### Searching crystals that contain tellurium for a wanted minimum direct gap

Goal: among 12 crystals that contain tellurium, one with a minimum direct gap of 2.5 eV, within 0.1 eV. I run HSE06@PBE in GPAW 26.7.0 on the candidates one after the other. The crystal structures had been relaxed with PBE before these calculations. Known beforehand for all candidates: the mean atomic mass, as follows.

<table>
<tr><th>candidate</th><th>structure</th><th>mean atomic mass (u)</th></tr>
<tr><td>LiTeH</td><td>Pmc2_1</td><td>45.18</td></tr>
<tr><td>Zn3Cd3TeSe3S2</td><td>P31m</td><td>80.17</td></tr>
<tr><td>CsAlTeSe</td><td>Fmmm</td><td>91.62</td></tr>
<tr><td>Zn2CdHgTe4</td><td>P-42m</td><td>119.27</td></tr>
<tr><td>Ge8Te3Se3S2</td><td>Pmm2</td><td>79.05</td></tr>
<tr><td>SrCaTeS</td><td>R3m</td><td>71.84</td></tr>
<tr><td>Ge3SnTe2SeS</td><td>Pm</td><td>87.85</td></tr>
<tr><td>Ge3Sn2Te5</td><td>C2/m</td><td>109.33</td></tr>
<tr><td>SnPbTeSe</td><td>R3m</td><td>133.12</td></tr>
<tr><td>InSbTe3</td><td>Cc</td><td>123.88</td></tr>
<tr><td>ZnBe3TeSe2S</td><td>Cm</td><td>51.25</td></tr>
<tr><td>Ge6TeSe3S2</td><td>Cm</td><td>72.03</td></tr>
</table>

Previous results for crystals that contain tellurium link a higher mean atomic mass with a smaller minimum direct gap in most cases, and I choose the next candidate with that in mind.

1. For Ge3SnTe2SeS, the first candidate, the result is 1.2 eV.
2. To bring the value up I chose LiTeH, whose mean atomic mass of 45.18 u is lower. Its result is 2.9 eV.
3. The last two results point, along a straight line, to a mean atomic mass near 55.22 u. I ran ZnBe3TeSe2S, whose mean atomic mass is 51.25 u, and got 2.5 eV.

This is within tolerance, so the search ends here after three runs.